This search looks for the pressure at which the lattice parameter c of ZnCu2SnO4 (P-3m1) equals 11.361 Å, to within 0.001 Å. All runs are done with LDA in VASP 6.6.1. The search is limited to the settings 0, 2, 4 and 8 GPa, since runs are possible there and nowhere else.

The search starts at 4 GPa. The result is 11.343 Å.

Too low so far. To learn the direction, a second run is made at 2 GPa, giving 11.336 Å.

Drawing a straight line through the last two results puts the target near 9.1 GPa. The next run is at 8 GPa, the nearest setting available, and gives 11.361 Å.

This result is close enough to the target, so no further run is needed.